This section finds the pressure at which the volume per atom of BaPbNCl (Pmm2) comes to 24.21 Å³, within 0.10 Å³, using calculations with HSE06 in the unnamed code. Calculations are available only at 0, 1.5, 3, 4.5 and 6 GPa.

Starting at 0 GPa, the result is 27.44 Å³. So far the value is too high. It is known that pressure lowers the volume per atom, and this points to 3 GPa as the next setting. The calculation there gives 25.41 Å³.

On a straight line through the last two runs, the target falls at roughly 4.8 GPa. The next run is therefore at 4.5 GPa, which gives 24.64 Å³. The last two runs, joined by a straight line, point to about 5.3 GPa. The nearest setting on offer is 6 GPa. It gives 23.97 Å³. Neither 4.5 GPa nor 6 GPa gives a result within the tolerance, even though they are neighbours and the target of 24.21 Å³ lies between their results. The closer one is 6 GPa, at 23.97 Å³. A straight-line estimate puts the target at about 5.5 GPa.